Which of 10 crystals of three elements has a formation energy of -0.678 eV/atom, within 0.100 eV/atom? To answer this, the formation energy is computed with MACE-MPA-0, using MACE, for one candidate at a time. From earlier calculations, the mean nearest-neighbour distance is known for every candidate. The values are shown below.

| candidate | structure | mean nearest-neighbour distance (Å) |
|---|---|---|
| Mg2InPd | F-43m | 2.889 |
| MgCdO2 | R3m | 2.048 |
| LiGa2Ag | P2/m | 2.777 |
| HfTiO4 | Pmn2_1 | 1.906 |
| BaBe3O4 | P-62c | 1.743 |
| ZrNi2Sb | P6_3/mmc | 2.603 |
| CaAg2O2 | I4_1/amd | 2.145 |
| MgZn5S6 | P3m1 | 2.364 |
| Cu3Ag3Sn2 | R-3m | 2.694 |
| MgZnSe2 | P3m1 | 2.530 |

Earlier results for crystals of three elements show that those with a larger mean nearest-neighbour distance mostly have a higher formation energy. This guides the choice of candidates.

The calculation for MgCdO2, the first candidate, gives -1.906 eV/atom. Since the result is below the target, a crystal with a larger mean nearest-neighbour distance is chosen next. This is MgZnSe2, whose mean nearest-neighbour distance is 2.530 Å, and its result is -0.981 eV/atom. Drawing a straight line through the two most recent results points to a mean nearest-neighbour distance near 2.688 Å. Among the crystals left, Cu3Ag3Sn2, at 2.694 Å, is nearest, and its result is 0.068 eV/atom. A linear estimate from the last two results suggests a mean nearest-neighbour distance of roughly 2.577 Å. The closest remaining candidate is ZrNi2Sb (2.603 Å), which yields -0.554 eV/atom. The search ended without a match. Judging from the results so far and the rule that guided the search, the sought crystal should have a mean nearest-neighbour distance between 2.530 Å and 2.603 Å, but none of the untried candidates falls in that range. The closest result, -0.554 eV/atom, belonged to ZrNi2Sb.